Question: at which share of Se replaced by Te does the lattice parameter a of HfTaSe2S2 (single layer) reach 3.5477 Å, within 0.0030 Å? Calculations with PET-OMat-S in UPET answer it. Runs are possible only at 0, 25, 50, 75 and 100 %.

Starting at 50 %, the calculation returns 3.5867 Å. This exceeds the target, but one result cannot say which way to move. A second run at 25 % gives 3.5698 Å. The last step helped but did not go far enough. We push on to 0 %, which gives 3.5481 Å. This meets the target of 3.5477 Å within the tolerance, and the search stops.